In this example we want to find the biaxial strain in the (001) plane at which the minimum direct gap of AlP (zinc blende) comes to 3.09 eV, within 0.02 eV. We answer this with calculations using PBE+D3(BJ) in CP2K. Only -1.6, -0.8, 0, +0.8 and +1.6 % are available as settings for the runs, and any answer must be chosen from among them.

The first run is made at 0 % and gives a value of 3.34 eV.

So far the result is too high. With only one point we do not know which way the setting should move, so a second run at +1.6 % follows, giving 3.10 eV.

With 3.10 eV at +1.6 %, we have reached the target of 3.09 eV. The search took two runs.